The task is to find the pressure that brings the change in volume per atom of Pd4SiGe3 (P2_1/m) to -6.7 %. A deviation of up to 0.2 % is accepted. We use r2SCAN in the unnamed plane-wave code. We can compute results at 3, 6, 9 and 12 GPa, and at no other setting.

At 3 GPa, the first run yields -2.0 %. The search started from an extreme setting. That run gave a value that was too high. All remaining settings therefore lie on one side. The next choice was 6 GPa, which gave -3.8 %. A straight line through the last two runs reaches the target at about 10.8 GPa. The nearest available setting is 12 GPa. It gives -6.8 %. This is within the tolerance, and the search ends.